The question here is at which pressure the density of B4AsP2N (Amm2) reaches 3.869 g/cm³, within 0.010 g/cm³. We answer it with PBEsol calculations in VASP. The calculations are restricted to the following settings: 0, 4, 8 and 12 GPa.

The first run, at 0 GPa, gives 3.784 g/cm³. Because pressure raises the density, a result that is too low tells us which side of the range to try next. We therefore choose 8 GPa and obtain 3.945 g/cm³. Based on a linear estimate through the last two runs, the target should lie at about 4.2 GPa. At 4 GPa, the nearest available setting, the result is 3.867 g/cm³. The result is close enough to the target of 3.869 g/cm³, and the search stops after three runs.